The task: find the share of Te replaced by Se at which ZnCd3Te4 (P-43m) has a lattice parameter a of 6.151 Å, give or take 0.020 Å. Each trial is a PBEsol calculation run in SIESTA. For this exercise, a calculation can be done at 0, 25, 50, 75 and 100 %, but not in between or beyond these values.

We start at 25 %. The result is 6.261 Å.
The value is above the target, but a single run does not show the direction. A second run at 75 % gives 6.055 Å.
From the last two results, a straight line suggests about 52 %. So we try 50 %, the nearest available setting. The result is 6.157 Å.
That is close enough to the target of 6.151 Å, and we can stop.